## Finding a crystal with a given work function among sheets that contain niobium

One candidate at a time, the work function is calculated with r2SCAN+D3(BJ) in the unnamed code until one of 11 sheets that contain niobium gives 5.267 eV within 0.040 eV. Mean nearest-neighbour distance of each candidate, from earlier calculations:

```
candidate            form  mean nearest-neighbour distance (Å)
NbMoS4           2 layers                                2.419
NbSnS4           2 layers                                2.474
TiNbSe           2 layers                                2.649
Nb2PdSe2S4       2 layers                                2.426
Nb2W2MoS10       2 layers                                2.411
HfTaNb2S8        2 layers                                2.468
NbW2S6       single layer                                2.412
Nb3ReSe8         2 layers                                2.559
NbS2             2 layers                                2.473
ZrHf2Nb2S10      2 layers                                2.503
NbSnSeS3         2 layers                                2.476
```

For sheets that contain niobium, mean nearest-neighbour distance and work function have mostly moved in opposite directions in earlier results: a larger mean nearest-neighbour distance, a smaller work function. Candidates are picked accordingly.

1. The first candidate, TiNbSe, gives 4.389 eV.
2. Since the value is below the target, ZrHf2Nb2S10 follows, with its smaller mean nearest-neighbour distance of 2.503 Å. It gives 5.797 eV.
3. The last two results, joined by a straight line, place the target near a mean nearest-neighbour distance of 2.558 Å. Of the remaining candidates, Nb3ReSe8 (2.559 Å) is closest. Result 5.368 eV.

Search ended without a match after three runs. From the results so far and the search rule, the wanted crystal should have a mean nearest-neighbour distance between 2.559 Å and 2.649 Å, but no untried candidate falls in that range. Closest result: Nb3ReSe8, at 5.368 eV.